## A search among single layers for a given electron affinity

Calculations with PW91 in GPAW 26.7.0, one candidate at a time, are to find which of 9 single layers has an electron affinity of 5.75 eV within 0.06 eV. The crystal structures had been relaxed beforehand with PBE+D3(BJ). Earlier calculations give the band gap of each candidate, as listed in the table below.

```
candidate,band gap (eV)
InAgCl4,1.971
Hf2SnS6,0.983
MoSe2,1.535
ZrSnS4,0.171
ZrHf3Se7S,0.380
Hf3TiSe7S,0.333
TiSeS,0.488
WMo2S6,1.800
PtSe2,1.319
```

Earlier results for single layers show that those with a larger band gap mostly have a smaller electron affinity. The choice of candidate follows this rule. The search starts with WMo2S6, which gives 4.14 eV. The result is too low, which points to a smaller band gap. The next candidate is therefore TiSeS, with a band gap of 0.488 eV, and it gives 5.73 eV. With this value inside the tolerance, the search is complete after two runs.